### Search for the strain along [001] under uniaxial stress that gives TiN (rock salt) a target Fermi velocity

Sought: the strain along [001] under uniaxial stress at which the Fermi velocity of TiN (rock salt) reaches 6.853 ×10⁵ m/s, within 0.010 ×10⁵ m/s. This is answered by calculations with PW91 in VASP 6.6.1. Calculations are possible at -2, -1, 0, +1 and +2 % and at no other setting.

The first run is made at 0 %. Result: 6.946 ×10⁵ m/s. This is too high. With one run, the direction is not yet known, so a second run is made at -2 %, giving 7.012 ×10⁵ m/s. A straight line through the last two runs reaches the target at about +2.8 %. The nearest available setting, +2 %, gives 6.810 ×10⁵ m/s. The last two runs, joined by a straight line, point to about +1.1 %. At +1 %, the nearest available, 6.878 ×10⁵ m/s is obtained. No available setting satisfies the tolerance. +1 % and +2 % are neighbours whose results enclose 6.853 ×10⁵ m/s, but neither is close enough. +1 % is the closest, with 6.878 ×10⁵ m/s. Linear interpolation between them gives about +1.4 %.